**GaCuSeS (Cc): finding the pressure that gives the wanted band gap**

The task: find the pressure at which GaCuSeS (Cc) has a band gap of 1.75 eV, within 0.03 eV. We use GLLB-SC in GPAW for each run. The structures used here come from an earlier relaxation with PBEsol. Pick from 0, 2, 4 and 8 GPa. Those are the only settings we can run.

First run: at 0 GPa, we get 1.60 eV.

The first run sat at one end of the settings, and the value was too low. There is nowhere to go but the other way. So the next run uses 4 GPa, which gives 1.88 eV.

A straight line through the last two runs reaches the target at about 2.1 GPa. The nearest available setting is 2 GPa. It gives 1.74 eV.

That falls within the tolerance. We are done after three runs.